Among 15 crystals that contain silicon, the question is which has a volume per atom of 19.41 Å³, within 0.60 Å³. To answer it, candidates are calculated in turn with PBEsol in VASP. The mean atomic mass of each candidate is already known and is listed in the table below.

| candidate | mean atomic mass (u) |
|---|---|
| BaSi (Cmcm) | 82.71 |
| SiPb (CsCl type) | 117.64 |
| SiGe2 (fluorite) | 57.78 |
| MoSi2 (C2/m) | 50.71 |
| Si3Ge5 (Cmm2) | 55.93 |
| TaSi (P4/mmm) | 104.52 |
| Ti5Si (R-3m) | 44.57 |
| Si2Ge (P-3m1) | 42.93 |
| NiSi (Cm) | 43.39 |
| SiAsP3 (cubic perovskite) | 39.19 |
| Mg3SiO (Pm-3m) | 23.40 |
| CdSiN2 (P-4m2) | 42.13 |
| KSi2Sb3 (P-3m1) | 76.76 |
| Ti3Si (Fm-3m) | 42.92 |
| SiO2 (Cmcm) | 20.03 |

For crystals that contain silicon, previous results suggest a simple guide: where the mean atomic mass is higher, the volume per atom is mostly larger as well. The candidates are picked with this in mind.

1. The first calculation, for KSi2Sb3, gives a volume per atom of 26.35 Å³.
2. Since the result lies above the target, we turn to a crystal with a lower mean atomic mass. This is CdSiN2, at 42.13 u, and it gives 11.76 Å³.
3. The last two points, on a straight line, reach the target at a mean atomic mass near 60.29 u. The nearest candidate still untried is SiGe2 (57.78 u), which gives 19.22 Å³.

This crystal meets the target of 19.41 Å³, and the search stops after three runs.